For MoSe2 (single layer), which biaxial strain in its plane brings the minimum direct gap to 1.77 eV, give or take 0.02 eV? We find out by running PBEsol in CP2K 2026.2. Calculations can be done at -2, -1, 0, +1 and +2 % and at no other settings.

We start at 0 % and get 1.55 eV. This lies below the target. To see which way the value moves, we run at −1 % as well and get 1.66 eV. The last two runs, joined by a straight line, point to roughly −2.0 %. We take −2 %, the nearest option, which gives 1.77 eV. That is within the tolerance, so the search ends here after three runs.